### Adjusting biaxial strain in the (0001) plane to reach a target minimum optical phonon frequency in TaVN2 (P-6m2)

The aim is to find the biaxial strain in the (0001) plane at which the minimum optical phonon frequency of TaVN2 (P-6m2) reaches 217.0 cm⁻¹, within 1.0 cm⁻¹, using r2SCAN calculations in VASP. For now, the runs are limited to the settings -2, -1, 0, +1 and +2 %.

Starting at 0 %, the calculation gives 222.1 cm⁻¹. As the value is above the target and the direction is not yet known, a run at -2 % follows. The result is 232.2 cm⁻¹. A straight line through the last two runs reaches the target at about +1.0 %. The nearest available setting is +1 %, which gives 216.6 cm⁻¹. That is close enough to 217.0 cm⁻¹, and the search stops after three runs.